### Tuning the density of Sn (diamond) through the strain along [111] under uniaxial stress

Using GFN1-xTB in tblite, we look for the strain along [111] under uniaxial stress that brings the density of Sn (diamond) to 5.722 g/cm³, within 0.005 g/cm³. Keep in mind, though, that runs are possible at -1.5, 0, +1.5 and +3 % and nowhere in between.

First we try +1.5 %. That gives 5.690 g/cm³. What we have so far is too low. Physics helps here: stretching a crystal usually lowers its density. Following that, the next setting is -1.5 %, and it gives 5.763 g/cm³. A straight line through the last two runs reaches the target at about +0.2 %. The nearest setting we can use is 0 %, and it gives 5.725 g/cm³. This lands close enough to 5.722 g/cm³, so we are done after three runs.